A crystal with a chosen volume per atom among crystals that contain fluorine

The question is which of 10 crystals that contain fluorine reaches a volume per atom of 12.37 Å³, within 0.50 Å³. Each candidate is calculated in turn, with PBEsol in the unnamed code.

The mean atomic mass is already known for each candidate:

```json
[
  {"candidate": "MgF2", "structure": "rutile", "mean atomic mass (u)": 20.77},
  {"candidate": "WOF4", "structure": "I4", "mean atomic mass (u)": 45.97},
  {"candidate": "YOF", "structure": "R-3m", "mean atomic mass (u)": 41.30},
  {"candidate": "PbClF", "structure": "P4/nmm", "mean atomic mass (u)": 87.22},
  {"candidate": "MnF2", "structure": "CdI2 type", "mean atomic mass (u)": 30.98},
  {"candidate": "Cs2BrCl6F", "structure": "Fm-3m", "mean atomic mass (u)": 57.74},
  {"candidate": "HfMnF6", "structure": "Fm-3m", "mean atomic mass (u)": 43.43},
  {"candidate": "Cs2NaBiF6", "structure": "Fm-3m", "mean atomic mass (u)": 61.18},
  {"candidate": "Cs2BrF", "structure": "R-3m", "mean atomic mass (u)": 91.18},
  {"candidate": "KMgF3", "structure": "cubic perovskite", "mean atomic mass (u)": 24.08}
]
```

Guide for the search: in earlier results for crystals that contain fluorine, the volume per atom is mostly larger where the mean atomic mass is higher.

The search starts with MnF2. Result: 12.91 Å³.

Above the target. Next candidate: KMgF3, with a lower mean atomic mass of 24.08 u. Result: 12.72 Å³.

The result is within the tolerance. This crystal is the answer. The search took two runs.